Finding the right formation energy among crystals of three elements

To find which of 12 crystals of three elements reached a formation energy of −0.307 eV/atom, within 0.060 eV/atom, candidates were calculated singly with LDA in VASP. Earlier calculations had already given the volume per atom of each candidate, as listed below.

| candidate | structure | volume per atom (Å³) |
|---|---|---|
| Al3Ga2Sb5 | R3m | 28.399 |
| TiMo2Si6 | C222 | 13.244 |
| YIr2Si2 | I4/mmm | 15.975 |
| TaMoN | P4/nmm | 11.982 |
| HfTaN2 | P-6m2 | 10.670 |
| Si3Ge3N8 | Pm | 11.207 |
| Ir4Si3Ge | R3 | 13.400 |
| Ga2PtRu | P4/mmm | 13.640 |
| AlGa3O6 | R3 | 9.185 |
| Ta2NbN3 | R32 | 10.503 |
| ZrTiSi | R3m | 18.537 |
| AsPI6 | R3 | 33.238 |

Earlier results for crystals of three elements showed that those with a larger volume per atom mostly had a higher formation energy, and this guided the choice.

Al3Ga2Sb5 was calculated first. Its formation energy came to −0.128 eV/atom. That was too high, so the next candidate had a smaller volume per atom: ZrTiSi, with 18.537 Å³. It gave −0.283 eV/atom. The match was close enough to −0.307 eV/atom, and the search among the crystals ended with this one.